This section searches 10 films with (10-10) faces for one with an electron affinity of 2.26 eV. A deviation of 0.08 eV is allowed. Each candidate is calculated separately with PBE in VASP 6.6.1. These calculations start from structures that had already been relaxed with PBEsol. Earlier calculations provide the band gap of all candidates. These values are listed below.

```
candidate          crystal structure                     film  band gap (eV)
MgO(10-10)                         –  12 Å, Mg at the surface            3.1
Pb4SeS3(10-10)                  R-3m                    6.1 Å            0.4
ScIn3N4(10-10)                     –  12 Å, Sc at the surface            0.7
AgCl(10-10)                 wurtzite                    3.6 Å            1.9
GaAs(10-10)                 wurtzite                   13.9 Å            0.8
LiBr(10-10)                 wurtzite                   14.3 Å            4.9
Sc2AlGa3N6(10-10)               P31m                   14.8 Å            2.0
Mg3ZnO4(10-10)                     –  12 Å, Zn at the surface            2.2
HgTe(10-10)                 wurtzite                    8.0 Å            0.7
SiGe3(10-10)                  P6_3mc         10.3 Å, H-capped            0.8
```

The choice of candidate follows earlier results. For films with (10-10) faces, the electron affinity mostly falls as the band gap rises.

The first candidate is AgCl(10-10). Its electron affinity comes out as 3.67 eV. This is too high. The next choice is LiBr(10-10), which has a larger band gap of 4.9 eV. Its result is 2.12 eV. The value lies below the target. A crystal with a smaller band gap is therefore next. This is MgO(10-10), at 3.1 eV. The result is 2.16 eV. This result is too low. So the next candidate should have a smaller band gap. I chose Mg3ZnO4(10-10), with a band gap of 2.2 eV. It gives 3.57 eV. After four runs, no matching crystal was found. The search rule and the earlier results set the expected band gap between 2.2 eV and 3.1 eV. However, no untried candidate has a band gap in this interval. The nearest result belongs to MgO(10-10), with a value of 2.16 eV.